The question addressed here is what biaxial strain in the (110) plane gives CsSnBr3 (cubic perovskite) an in-plane stress of 0.32 GPa, to within 0.03 GPa. Each step is a calculation with PET-OMAD-S, carried out in UPET. The available settings are limited to -1, -0.5, +0.5 and +1 %.

Starting at +0.5 %, the value obtained is 0.17 GPa.

The value so far is too low. Since more stretching needs more tensile stress, the next run used +1 %, which gave 0.33 GPa.

This is within the tolerance of the target, so the search ends here.

Between the runs, an interpolated estimate for exactly 0.32 GPa is +0.969 %.